### A target ionisation energy among films that contain silicon

An ionisation energy of 4.304 eV, within 0.100 eV, is sought among 13 films that contain silicon. Candidates are calculated one after another with PBEsol in GPAW with local orbitals.

The table lists the candidates with their band gap. The values come from earlier calculations.

```
candidate	crystal structure	film	band gap (eV)
SnSiO4(110)	C222_1	15.3 Å	2.531
TiSiN2O(010)	Cc	11.6 Å	1.809
Zn2Si2Sb2AsP(11-20)	–	8 Å, P at the surface	0.398
Si2CN4(010)	P2_1/m	4.1 Å	0.638
Si2Ge3C(11-20)	P3m1	3.7 Å	0.433
Zn2Si2BiSb2As(11-20)	–	8 Å, Bi at the surface	0.158
SiSnC(11-20)	P3m1	3.6 Å	1.062
SiC(10-10)	P6_3mc	5.3 Å, H-capped	3.154
ZnSiSbAs(11-20)	–	8 Å, As at the surface	0.317
TiSiO4(100)	Cmmm	9.4 Å	0.579
SiS2(110)	I-42d	13.3 Å	2.425
SiO2(001)	rutile	4.0 Å	1.888
SiGeSn(100)	Imm2	8.2 Å, H-capped	0.957
```

The search was guided by earlier results for films that contain silicon. In these, the ionisation energy is mostly higher where the band gap is larger. The search starts with SiO2(001). The result is 6.832 eV. The result is above the target. So the next candidate has a smaller band gap: Zn2Si2BiSb2As(11-20), at 0.158 eV. It gives 4.341 eV. This is the crystal that was looked for. No further crystals were checked.